Question: at which strain along [100] under uniaxial stress does the volume per atom of MoAsP (Cm) reach 15.928 Å³, within 0.020 Å³? We answer this with r2SCAN calculations in VASP 6.6.1. The list of possible settings is fixed: 0, +0.8, +1.6 and +2.4 %. Runs at other settings are not possible.

The search begins at 0 %, with a result of 15.815 Å³. The last result is too low. The relevant physics is that stretching a crystal usually gives it more volume. +0.8 % lies on the side this suggests. Its result is 15.888 Å³. A straight line through the last two runs reaches the target at about +1.24 %. The nearest available setting is +1.6 %, which gives 15.964 Å³. None of the available settings hits the target of 15.928 Å³. It sits between the results for the adjacent settings +0.8 % and +1.6 %. Both are outside the tolerance. Of the two, +1.6 % is closer, with 15.964 Å³. Linear interpolation reaches the target at about +1.22 %.